We determine the pressure for which the lattice parameter a of AlGaIn2S6 (P-6m2) comes to 3.941 Å, within 0.002 Å, by a sequence of calculations with PET-OMat-S+D3(BJ) in UPET. At settings other than 0, 0.5, 1, 1.5 and 2 GPa, no runs could be done.

The first run, at 0 GPa, gives 3.954 Å. The current result is too high, and pressure usually shortens the lattice parameters. This fixes the side on which the next setting is chosen. At 0.5 GPa the calculation gives 3.946 Å.

By a linear estimate based on the last two runs, the target lies at about 0.81 GPa. The next run is therefore at 1 GPa, with the result 3.938 Å. The search ends without a setting that satisfies the tolerance. The results for 0.5 GPa and 1 GPa, which are neighbours in the available range, enclose the target of 3.941 Å. The closer one belongs to 1 GPa and equals 3.938 Å. The linear estimate for the target is 0.81 GPa.